**Which pressure gives SiGe (P3m1) the right volume per atom**

The question here is at which pressure the volume per atom of SiGe (P3m1) reaches 21.717 Å³, within 0.070 Å³. We'll answer it with B3LYP calculations in the unnamed code. The runs are limited to 0, 1.5, 3, 4.5 and 6 GPa, with nothing in between.

Starting at 0 GPa, we get 22.116 Å³.

We know that pressure lowers the volume per atom. With the current value too high, the sensible next step is 1.5 GPa, and that gives 21.696 Å³.

That's within the tolerance of the target, so we can stop here.